A screen of crystals of three elements by mean nearest-neighbour distance

Which of 10 crystals of three elements has a mean nearest-neighbour distance of 2.492 Å, within 0.030 Å? The mean nearest-neighbour distance is calculated for one candidate at a time, with LDA in VASP. For every candidate, the mean atomic mass is known in advance and given below.

| candidate | structure | mean atomic mass (u) |
|---|---|---|
| TiGeO3 | cubic perovskite | 33.70 |
| Mn2FeCo | Pmmm | 56.16 |
| Mg5ZnO6 | P-3m1 | 23.57 |
| Al4SiC2 | R3m | 22.86 |
| ZrTaC2 | R-3m | 74.05 |
| Al3InO6 | R3 | 29.18 |
| Si5GeN8 | Pm | 23.22 |
| Ge2Sb2S5 | Cm | 61.01 |
| TaSiC2 | P3m1 | 58.26 |
| TiTeS | P6_3mc | 69.18 |

For crystals of three elements, earlier results suggest that the mean atomic mass and the mean nearest-neighbour distance tend to rise together. Candidates with a higher mean atomic mass are therefore expected to have a larger mean nearest-neighbour distance.

The search begins with TiGeO3. Its mean nearest-neighbour distance is 2.063 Å.

The value falls short of the target, so the next choice is TiTeS, whose mean atomic mass is higher at 69.18 u. Its result is 2.512 Å.

With this result, the search has found its crystal after two runs.